### Search for the biaxial strain in the (0001) plane that gives Re (hcp) a target density

At which biaxial strain in the (0001) plane does Re (hcp) have a density of 21.93 g/cm³? A deviation of up to 0.07 g/cm³ is accepted. The search uses PBEsol calculations run in VASP. Only the settings -2.4, -1.2, 0, +1.2 and +2.4 % are available for runs.

The first run is made at +1.2 %. It gives 20.93 g/cm³. The last result was too low. It follows from physics that stretching a crystal usually lowers its density. The search accordingly proceeds to −1.2 %. The run gives 21.59 g/cm³.

Drawing a straight line through the last two runs puts the target at about −2.4 %. The run is made at −2.4 %, as close as possible. It gives 21.94 g/cm³. The target of 21.93 g/cm³ is met within the tolerance. The search stops here.